Calculations with PBE in VASP are used to find the strain along [0001] under uniaxial stress at which the minimum direct gap of BaLiBi (P-62m) equals 0.420 eV to within 0.007 eV. Within this work, runs are possible at -1, 0, +1 and +2 % and at no other settings.

With 0 % as the first setting, the result is 0.479 eV.

Since the value is too high and one run alone cannot show the direction, a second run follows at +2 %, giving 0.568 eV.

Drawing a straight line through the last two results puts the target at about -1.3 %, so the next run is at -1 %, the nearest setting available. It gives 0.425 eV.

Here the tolerance is met, and the search stops after three runs in total.